Search over share of Sn replaced by Ge for a wanted lattice parameter c of SiSn (wurtzite)

What share of Sn replaced by Ge brings the lattice parameter c of SiSn (wurtzite) to 6.53 Å, within 0.03 Å? This was settled by calculations with PBE, using CP2K. Runs can only be carried out at the following settings: 0, 16.7, 50, 83.3 and 100 %.

The search was started at 0 %, where 7.07 Å was obtained.
Since the first run already used an extreme setting and its value came out too high, the search could only continue in one direction. The next run was made at 16.7 %, which gave 6.98 Å.
The last step went the right way but not far enough, so 83.3 %, further on, was run next. It gave 6.62 Å.
From a straight line through the last two runs, the target is expected at about 100 %. The closest available setting is 100 %, and it gave 6.53 Å.
The target of 6.53 Å is met within the tolerance, so no further runs were needed.